Here there are 8 crystals of two elements, and the goal is the one whose effective hole mass comes to 2.6 mₑ, within 0.1 mₑ. Each candidate is calculated separately with LDA (VWN), using FLEUR MaX-R8.1. Before any of this, the structures had been relaxed with a different method, r2SCAN+D3(BJ).

To start with, this is the minimum direct gap of each candidate from earlier calculations:

```
candidate          minimum direct gap (eV)
As2Se3 (Pnma)                         0.68
WS2 (P6_3/mmc)                        1.75
HgCl (I4/mmm)                         2.91
HfSe2 (CdI2 type)                     1.32
HgI (I4/mmm)                          1.79
PtO2 (CdI2 type)                      1.88
PbO (P4/nmm)                          2.20
HfS2 (CdI2 type)                      1.71
```

So, going by earlier results for crystals of two elements, a larger minimum direct gap mostly means a larger effective hole mass, and that is how the candidate is chosen. Our first pick is PtO2. It comes out at 2.4 mₑ. The value is too low. The next choice is therefore PbO, which has a larger minimum direct gap of 2.20 eV, and its result is 2.6 mₑ. This is the one we wanted, and the search ends after two runs.